## Biaxial strain in the (001) plane needed for a chosen density in PbTe (rock salt)

Goal: find the biaxial strain in the (001) plane that gives PbTe (rock salt) a density of 8.35 g/cm³, to within 0.02 g/cm³. Each run is a PBEsol calculation in Quantum ESPRESSO. The available settings are 0, +0.75, +1.5 and +2.25 %. No other settings can be run.

We start at +1.5 %. The result is 8.11 g/cm³.

The value so far is too low. Since stretching a crystal usually lowers its density, the next setting is +0.75 %. It gives 8.23 g/cm³.

A straight line through the last two points gives about 0.00 %. The nearest available setting is 0 %. It yields 8.35 g/cm³.

That is close enough to 8.35 g/cm³. The search stops after three runs.

All runs described above are listed here in order.

| strain (%) | density (g/cm³) |
|---|---|
| 1.5 | 8.11 |
| 0.75 | 8.23 |
| 0 | 8.35 |